**Adjusting the biaxial strain in the (001) plane to reach a wanted strain normal to the plane in ZrHfTi2O8 (C222)**

The task is to find the biaxial strain in the (001) plane that brings the strain normal to the plane of ZrHfTi2O8 (C222) to -1.92 %, within 0.20 %. Each run is a calculation with PBEsol in VASP. The calculations are limited to the settings -1.5, -0.75, +0.75 and +1.5 %.

Start with a run at -0.75 %. This gives 0.89 %. Physics helps here: a crystal that is stretched in a plane usually gets thinner across it. The current value is too high. So we move to +1.5 %. Its result is -1.80 %. This is within the tolerance. The search ends here.